### Matching the volume per atom of TaP (NiAs type) to a goal through the pressure

Using PBE in VASP, we look for the pressure that brings the volume per atom of TaP (NiAs type) to 15.764 Å³, with a tolerance of 0.040 Å³. The available settings are limited to 0, 2.5, 5 and 7.5 GPa.

Our first try is at 0 GPa, which gives 15.836 Å³.
Our current value is too high, and pressure lowers the volume per atom. The search therefore moves to 2.5 GPa, which gives 15.640 Å³.
Neither 0 GPa nor 2.5 GPa, which are neighbours among the settings, gives a result within the tolerance, although the target of 15.764 Å³ lies between their results. The closest is 0 GPa, with 15.836 Å³. A straight line between the two points reaches the target at about 0.9 GPa.